### Picking one crystal from crystals of three elements by its effective electron mass

This search goes through 13 crystals of three elements, one at a time, until one shows an effective electron mass of 0.22 mₑ within 0.04 mₑ. Method: r2SCAN in VASP 6.6.1. Earlier calculations give the band gap of every candidate:

| candidate | structure | band gap (eV) |
|---|---|---|
| Si7Ge2Sn | Cm | 0.5 |
| SiSn6O8 | F-43m | 1.7 |
| NaGeI3 | R3m | 1.2 |
| VInO4 | I4_1/a | 2.0 |
| Be3HgO4 | I-42m | 2.0 |
| B3AsO6 | C2 | 5.1 |
| MgMnO2 | C2/m | 2.2 |
| ZrSi2C3 | I-4m2 | 0.5 |
| La2Zr2O7 | Fd-3m | 4.5 |
| MgZn3S4 | Pm | 3.0 |
| Zr4HfO10 | R-3m | 3.9 |
| ZrSiO4 | P-6m2 | 5.4 |
| NiSnO3 | R3c | 1.4 |

The choice follows earlier results for crystals of three elements: those with a larger band gap mostly have a larger effective electron mass as well.

1. Starting with ZrSiO4: 0.67 mₑ.
2. The value lies above the target. A smaller band gap is called for, and MgZn3S4, at 3.0 eV, gives 0.22 mₑ.

The search ends here, with this crystal as the answer.